# Searching crystals that contain nitrogen for a chosen bulk modulus

Among 12 crystals that contain nitrogen, we search for one with a bulk modulus of 281.8 GPa, within 7.0 GPa, calculating each candidate in turn with PET-OMat-S in UPET. Earlier calculations already give the volume per atom of each candidate, listed below.

| candidate | volume per atom (Å³) |
|---|---|
| HfVCN (P4/mmm) | 10.776 |
| YGaIn2N4 (Cm) | 15.534 |
| Si5PbN8 (R-3m) | 9.617 |
| HfTiVN3 (Imm2) | 10.206 |
| TiW5N6 (P-31m) | 10.112 |
| GeSn2N4 (R3m) | 12.528 |
| Sc4Al3InN8 (C2/m) | 10.591 |
| ZrTi2N3 (I4/mmm) | 10.607 |
| Ta3Nb3C2N4 (C2) | 11.845 |
| Y2Sc5InN8 (Pm) | 12.517 |
| Al3Ga2As2N3 (Cm) | 14.978 |
| Ta3Nb2VN6 (P-6) | 11.300 |

Earlier results for crystals that contain nitrogen show that those with a larger volume per atom mostly have a lower bulk modulus. This trend guides the choice of candidates. For Y2Sc5InN8, the first candidate, the calculation returns 176.0 GPa. To raise the value, we try TiW5N6, with a volume per atom of 10.112 Å³, which is smaller. It returns 355.9 GPa. A linear estimate places the target at a volume per atom of about 11.103 Å³. The candidate nearest to that is Ta3Nb2VN6, at 11.300 Å³, and it gives 285.6 GPa. This crystal fits the target, and the search finishes after three runs.